# Candidates among crystals of 5 elements with a prescribed band gap

Which of 13 crystals of 5 elements has a band gap of 2.1 eV, within 0.3 eV? The band gap is calculated for one candidate at a time, with GLLB-SC in GPAW. Relaxation of the crystal structures had been carried out with PBE in advance.

Known values of the mean atomic mass for the candidates are given in the following table.

| candidate | structure | mean atomic mass (u) |
|---|---|---|
| SrTiSnPbO6 | R3m | 55.74 |
| MgZnCdHgTe4 | I-4 | 114.14 |
| Mg4Si2GeSnN8 | P1 | 28.55 |
| HfSiGeSn3N8 | Pm | 53.39 |
| KBe2BO3F2 | R32 | 17.10 |
| Be2TlBO3F2 | R32 | 35.47 |
| AlGa2InAs2P2 | Pm | 61.63 |
| HfSiGe2N4O2 | P1 | 43.99 |
| Zn2Cd2HgSe3S2 | Cm | 85.72 |
| Zn2Cd3Te2Se2S | Cm | 91.32 |
| Ge6Sn3Te3Se4S2 | Cm | 86.37 |
| MgSnPb4Se4S2 | P2/m | 112.65 |
| Hf2PdPtSiGe | Pmm2 | 126.53 |

The choice was guided by earlier results for crystals of 5 elements, in which the band gap is mostly smaller where the mean atomic mass is higher. The search begins with HfSiGe2N4O2, which gives 4.9 eV. The last value lies above the target. Moving to a higher mean atomic mass, Zn2Cd2HgSe3S2 (85.72 u) is calculated, and 1.2 eV is obtained. The last value lies below the target. Moving to a lower mean atomic mass, AlGa2InAs2P2 (61.63 u) is calculated, and 1.3 eV is obtained. A crystal with a lower mean atomic mass is required, as the last value is too low. HfSiGeSn3N8, whose mean atomic mass is 53.39 u, yields 2.3 eV. The target 2.1 eV is thereby met, so this crystal was taken as the one looked for.